The aim is to identify which of 10 crystals of space group F-43m has an elastic constant C11 of 72.0 GPa, within 4.0 GPa. The elastic constant C11 is calculated for one candidate at a time, using vdW-DF-cx in SIESTA. Earlier calculations provide the mean nearest-neighbour distance for every candidate, as summarised in the following table.

| candidate | mean nearest-neighbour distance (Å) |
|---|---|
| LiMgPtSn | 2.81 |
| LiTiAlPd | 2.65 |
| LiMgAuSn | 2.89 |
| Li2InNi | 2.68 |
| LiMgPdSn | 2.81 |
| LiHfAlPd | 2.73 |
| Li2InPd | 2.77 |
| Li2InPt | 2.76 |
| LiZrAlPd | 2.74 |
| Li2InAg | 2.84 |

Among crystals of space group F-43m, a larger mean nearest-neighbour distance has mostly been found together with a lower elastic constant C11 in earlier results, and the search is directed accordingly.

The first calculation is carried out for LiMgPtSn and yields an elastic constant C11 of 114.7 GPa. The target has been exceeded, which calls for a larger mean nearest-neighbour distance. The next candidate is LiMgAuSn, with 2.89 Å, and the result is 71.8 GPa. The value agrees with the target of 72.0 GPa within the tolerance, so this crystal is the one being looked for.